The aim is to find the pressure that brings the width of the top valence band of GaAs (zinc blende) to 4.41 eV, to within 0.07 eV. Each run is a calculation with PBEsol in the unnamed code. Calculations are available only at -2, -1, 0, 0.9, 2.1, 4.5, 15, 22.5 and 30 GPa.

The calculation at 0.9 GPa, the first in the series, gives 3.42 eV. This is below the target. One run does not show which way to go, so a second run is made at 22.5 GPa. It gives 4.45 eV. The target is reached within the tolerance, and the search finishes here.